### On the choice of share of Al replaced by Ga for a given volume per atom of ThAlRh (P-62m)

Calculations with PBEsol, performed in the unnamed code, are used to determine the share of Al replaced by Ga at which the volume per atom of ThAlRh (P-62m) equals 19.81 Å³ to within 0.01 Å³. Calculations are available only at the following settings: 0, 33.3, 66.7 and 100 %.

At 33.3 %, the initial calculation yields 19.89 Å³.

As the result exceeds the target and its dependence on the setting is not yet known, a second point is taken at 66.7 %, which gives 19.81 Å³. The target of 19.81 Å³ is thereby met within the tolerance, and the search stops here.